We have 12 crystals of space group I4_1/amd and want one with a volume per atom of 18.926 Å³, give or take 0.600 Å³. The volume per atom is obtained from r2SCAN calculations in VASP, for one candidate after another.

For each candidate the mean atomic mass is known in advance, as shown in the following table.

```
candidate,mean atomic mass (u)
SiGe2,57.78
LiSbSe2,71.66
ZrSiSe4,72.53
CrB,31.40
CdCu2,79.83
LiTiO2,21.70
LiLuO2,53.48
Ti2N,36.58
TiSe2,68.60
LiInO2,38.44
LiInSe2,69.93
LiInS2,46.47
```

We choose with a rule drawn from earlier results for crystals of space group I4_1/amd: a higher mean atomic mass mostly means a larger volume per atom.

1. We start with LiSbSe2, whose volume per atom comes out as 22.933 Å³.
2. That is too high, so next we take a crystal with a lower mean atomic mass: SiGe2, whose mean atomic mass is 57.78 u. It gives 21.872 Å³.
3. Too high. The next candidate, LiInS2, has a lower mean atomic mass (46.47 u) and gives 18.900 Å³.

Since the result lies within the tolerance, this is the crystal sought and no further candidates need checking.